Among 13 crystals of three elements, a crystal with a mean nearest-neighbour distance of 1.8875 Å within 0.0500 Å is sought. The mean nearest-neighbour distance is obtained for one candidate after another from rev-vdW-DF2 calculations in VASP.

The table below lists the known mean atomic mass for each candidate.

| candidate | structure | mean atomic mass (u) |
|---|---|---|
| ZnHgSe2 | R3m | 106.0 |
| WPI | P-6m2 | 113.9 |
| CrPtS4 | P2/m | 62.6 |
| AlGaO3 | R3m | 28.9 |
| GeSn3O4 | P4mm | 61.6 |
| AlB2N3 | P6_3/mcm | 15.1 |
| CuGeO3 | Pmma | 36.8 |
| NiH2O2 | P-3m1 | 18.5 |
| ZrHfCl6 | P-31m | 60.3 |
| Ge4Se3S | Cmc2_1 | 69.9 |
| In5Cu2Ag5 | P3m1 | 103.4 |
| CrFeI4 | Cm | 102.6 |
| SiGe4C3 | P3m1 | 44.3 |

For crystals of three elements, earlier results indicate that the mean nearest-neighbour distance is mostly larger where the mean atomic mass is higher. This trend is used to select the next candidate.

The initial candidate is Ge4Se3S, which gives 2.5245 Å.

The result lies above the target, so AlGaO3 is taken next because of its lower mean atomic mass of 28.9 u. It gives 1.8606 Å.

This crystal meets the target of 1.8875 Å within the tolerance and is the one sought.